Finding a given maximum zone-centre phonon frequency without LO shift among crystals of space group F-43m

The aim is to identify, among 12 crystals of space group F-43m, a crystal with a maximum zone-centre phonon frequency without LO shift of 180.81 cm⁻¹ within 30.00 cm⁻¹, calculating the maximum zone-centre phonon frequency without LO shift of one candidate after another with PET-MAD-S 1.6 in UPET.

What is known beforehand is the mean atomic mass of each candidate, as given below.

| candidate | mean atomic mass (u) |
|---|---|
| BaHfMoO6 | 56.4 |
| CsRbTlSbCl6 | 75.7 |
| Li2AuGe | 70.9 |
| TiAlIrW | 112.7 |
| SrBIF4 | 43.0 |
| Li2AlRu | 35.5 |
| KGaHg2 | 127.5 |
| AgAu2Sn | 155.1 |
| CuAgPdSb | 99.9 |
| MgAgAuSn | 112.0 |
| Cu2AgSb | 89.2 |
| ScTiIr4 | 143.6 |

For crystals of space group F-43m, earlier calculations indicate that where the mean atomic mass is higher, the maximum zone-centre phonon frequency without LO shift is mostly lower. This trend steers the search. The calculation for TiAlIrW, the first candidate, yields a maximum zone-centre phonon frequency without LO shift of 304.33 cm⁻¹. Since the result lies above the target, the next candidate should have a higher mean atomic mass. The crystal KGaHg2, with 127.5 u, gives 162.03 cm⁻¹. The result lies within the allowed deviation from the target, and this crystal ends the search.